We search 13 crystals that contain yttrium for a longitudinal speed of sound of 5.9 km/s, within 0.1 km/s, running PBEsol in the unnamed code on a single candidate at each step. Earlier calculations provide the following values of the volume per atom for the candidates.

```
candidate             volume per atom (Å³)
Y4Cu4Se3SO4 (I4mm)                   15.55
YScTa2O8 (C2)                        11.47
YMgAg (P-62m)                        22.61
Y2CdSiO6 (R-3)                       11.56
Y2Se3 (P-3m1)                        25.78
Y3Mg2In (P-3m1)                      26.00
YPtBi (half-Heusler)                 24.50
Li2YSbSe4 (P2/m)                     22.36
YZn2 (cubic Laves)                   18.27
YSc2In2N5 (C2/m)                     12.34
YSc2In2N5 (P1)                       12.36
YAl4N5 (I4/mmm)                       9.89
LuYTa2O8 (C2)                        11.89
```

For crystals that contain yttrium, earlier results indicate that the volume per atom and the longitudinal speed of sound mostly move in opposite directions. The search therefore picks candidates by their volume per atom.

For the first candidate, LuYTa2O8, the calculation yields a longitudinal speed of sound of 5.6 km/s. Since the value is too low, the next choice is Y2CdSiO6, with a smaller volume per atom of 11.56 Å³. The calculation returns 5.9 km/s. The search therefore ends with this crystal as the one sought.